**Longitudinal speed of sound of crystals of space group R3m and selection of a candidate**

A crystal with a longitudinal speed of sound of 3.44 km/s, within a tolerance of 0.10 km/s, is sought among 10 crystals of space group R3m. Calculations are performed one crystal at a time, with SevenNet-0 in SevenNet 0.13.0. The mean atomic mass is known for all candidates, as shown in the table.

| candidate | mean atomic mass (u) |
|---|---|
| CaTiO2F2 | 26.3 |
| CaHfO2F2 | 48.1 |
| Hf2PC | 100.0 |
| GaAlAs2 | 61.6 |
| CdPbSeS | 107.7 |
| ZrMoCN | 53.3 |
| Zn2CuGeO4 | 41.4 |
| CaZrO2F2 | 33.5 |
| MgZrNi2Sb2 | 79.4 |
| CuSbSO | 58.3 |

For crystals of space group R3m, earlier results indicate that the longitudinal speed of sound is mostly lower where the mean atomic mass is higher. The candidates are chosen on this basis.

A first calculation for GaAlAs2 gave a longitudinal speed of sound of 4.88 km/s.

As the last result is too high, Hf2PC, with a higher mean atomic mass (100.0 u), was calculated next and gave 4.22 km/s.

Since the value was above the target, CdPbSeS was tried next, with a higher mean atomic mass of 107.7 u. The result was 3.35 km/s.

The target of 3.44 km/s is thereby met within the tolerance, and this crystal is identified as the one sought.